The target is an entropy at 298 K of 42.3 J/(K·mol of atoms) for NaCl (rock salt), with a tolerance of 0.4 J/(K·mol of atoms). We vary the share of Cl replaced by Br and compute each setting with PET-OMAD-S in UPET. The setup permits runs at 0, 25, 50, 75 and 100 %. No intermediate or further settings enter the calculation.

We begin with a run at 25 %. It gives 38.4 J/(K·mol of atoms). This is too low, and one run does not show which way to go, so we make a second run at 75 %. It gives 42.1 J/(K·mol of atoms). That meets the tolerance, so no further run is needed.